The task is to find which of 9 crystals that contain aluminium has a formation energy of -0.13 eV/atom, to within 0.02 eV/atom. We work through the candidates one by one. The calculations use PBEsol in Quantum ESPRESSO 7.5.

Earlier calculations give the mean nearest-neighbour distance for each candidate. They are listed in the table below.

```json
[
  {"candidate": "Al2InBP4", "structure": "P3m1", "mean nearest-neighbour distance (Å)": 2.249},
  {"candidate": "AlGa3In2N6", "structure": "P31m", "mean nearest-neighbour distance (Å)": 1.949},
  {"candidate": "CaTiAl2O6", "structure": "R32", "mean nearest-neighbour distance (Å)": 1.887},
  {"candidate": "Nb3Al2WC2", "structure": "P3m1", "mean nearest-neighbour distance (Å)": 2.314},
  {"candidate": "Al4GaSb5", "structure": "R3m", "mean nearest-neighbour distance (Å)": 2.657},
  {"candidate": "Al5GaAs2P4", "structure": "Cm", "mean nearest-neighbour distance (Å)": 2.379},
  {"candidate": "Al3InAs2P2", "structure": "P3m1", "mean nearest-neighbour distance (Å)": 2.435},
  {"candidate": "AlW2", "structure": "Fmmm", "mean nearest-neighbour distance (Å)": 2.677},
  {"candidate": "Al3SbAsP", "structure": "Imm2", "mean nearest-neighbour distance (Å)": 2.465}
]
```

Earlier results for crystals that contain aluminium show a trend. Those with a larger mean nearest-neighbour distance mostly have a higher formation energy. I used this to choose the next candidate.

1. We start with Al5GaAs2P4. The result is -0.49 eV/atom.
2. The result is below the target. The next candidate should have a larger mean nearest-neighbour distance. We choose Al3SbAsP, at 2.465 Å. It gives -0.34 eV/atom.
3. A linear estimate from the last two results gives a mean nearest-neighbour distance of about 2.585 Å. Al4GaSb5 is the closest of the remaining candidates, with 2.657 Å. It gives -0.12 eV/atom.

This result is within the tolerance, so the search is over. This is the crystal we wanted.